To find a crystal among 8 crystals that contain strontium with a formation energy of -1.6348 eV/atom to within 0.0700 eV/atom, sequential rev-vdW-DF2 calculations were carried out in Quantum ESPRESSO 7.5.

Earlier calculations had provided the mean nearest-neighbour distance for every candidate, as summarised in the following table.

| candidate | structure | mean nearest-neighbour distance (Å) |
|---|---|---|
| SrPbF4 | P4/nmm | 2.34 |
| SrCaBr4 | P4/nmm | 2.90 |
| SrGeS2 | Pmc2_1 | 2.53 |
| SrBeF4 | Pmmn | 1.69 |
| SrSnBr4 | P4/nmm | 2.96 |
| SrPbBr4 | P4/nmm | 3.00 |
| SrPbCl4 | P4/nmm | 2.83 |
| SrPbPI | R3m | 3.02 |

Among crystals that contain strontium, a larger mean nearest-neighbour distance had mostly gone with a higher formation energy in earlier results, and this was used to select the next candidate.

First, -3.7503 eV/atom was obtained for SrBeF4.

Since the value fell short of the target, the next candidate was chosen with a larger mean nearest-neighbour distance. The calculation for SrPbCl4 (2.83 Å) yielded -1.8596 eV/atom.

A linear estimate from the last two results indicated a mean nearest-neighbour distance of about 2.97 Å. The nearest remaining candidate, SrSnBr4 (2.96 Å), yielded -1.5823 eV/atom.

This crystal was accordingly the one sought, and no further candidates were examined after three runs.